The aim is to find, among 11 crystals that contain tin, one with a band gap of 2.8 eV to within 0.2 eV. Each candidate was calculated in turn with HSE06 in the unnamed code. The table lists the known mean atomic mass of every candidate.

| candidate | structure | mean atomic mass (u) |
|---|---|---|
| Ba2TiSnO6 | Fm-3m | 53.72 |
| ZrSn3O8 | I-42m | 47.95 |
| Sr2TiSnO6 | I4/m | 43.78 |
| Si3Sn3N8 | Cc | 39.46 |
| AuSn | NiAs type | 157.84 |
| Sn2C | antifluorite | 83.14 |
| Au5Sn | R32 | 183.93 |
| PdSn2 | fluorite | 114.61 |
| Zn2Sn2Sb3P | C2 | 95.55 |
| SnPbTe2 | P4/mmm | 145.28 |
| Zn2Sn2SbP3 | C2 | 72.86 |

The choice is guided by earlier results for crystals that contain tin: in these, a higher mean atomic mass usually comes with a smaller band gap.

The search starts with Sn2C, giving 0.0 eV. The result is below the target, so we moved to Si3Sn3N8, whose mean atomic mass is lower at 39.46 u. It gives 2.9 eV. That identifies the crystal sought, and no further candidates are needed.